Screening of crystals of space group Im-3 for a wanted lattice parameter a

A lattice parameter a of 7.699 Å, to within 0.070 Å, is the aim of a search among 10 crystals of space group Im-3. Candidates are calculated one at a time with PET-OMat-S in UPET. Known values of the mean atomic mass are given for all candidates in the following table.

| candidate | mean atomic mass (u) |
|---|---|
| Ga12Mo | 72 |
| IrSb3 | 139 |
| CeRu4Sb12 | 118 |
| IrAs3 | 104 |
| CaCu3Pt4O12 | 60 |
| CaRu4Sb12 | 112 |
| SrFe4Sb12 | 104 |
| BaFe4Sb12 | 107 |
| NaFe4Sb12 | 100 |
| CaTi4Cu3O12 | 31 |

Earlier results for crystals of space group Im-3 show that a higher mean atomic mass mostly goes with a larger lattice parameter a. This is used to guide the choice. A lattice parameter a of 9.396 Å is obtained for the first candidate, IrSb3. Since the target has been exceeded, Ga12Mo is chosen for its lower mean atomic mass of 72 u, and it gives 7.712 Å. This crystal matches the target of 7.699 Å, and the search is stopped.